Lattice parameter b of Y2TaNbO8 (C222) as a function of pressure

The aim is to find the pressure at which the lattice parameter b of Y2TaNbO8 (C222) reaches 11.21 Å, within 0.01 Å. This is determined with CHGNet 0.3.0 calculations in the chgnet package. Runs are available at 0, 1.5, 3 and 6 GPa and at no intermediate or further settings.

At 0 GPa, the first calculation gives 11.31 Å. It is known that pressure usually shortens the lattice parameters. With the current value too high, this points to 1.5 GPa as the next setting. The run gave 11.27 Å.

Drawing a straight line through the last two points puts the target near 3.7 GPa. The run at 3 GPa, the nearest available setting, gives 11.22 Å. This is within the tolerance, so the search ends after three runs.